We sought the biaxial strain in the (0001) plane at which the in-plane stress of Ni4Si3Ge (R3) reaches −2.529 GPa, within 0.300 GPa. The in-plane stress was calculated with PBEsol in VASP 6.6.1. Only -1, -0.5, +0.5 and +1 % are available as settings for the runs.

We started at −0.5 %. This gives −1.334 GPa.
It is known that more stretching needs more tensile stress. The result so far was too high, so the next setting was −1 %. This gave −2.736 GPa.
This lies within the tolerance, which ends the search after two runs.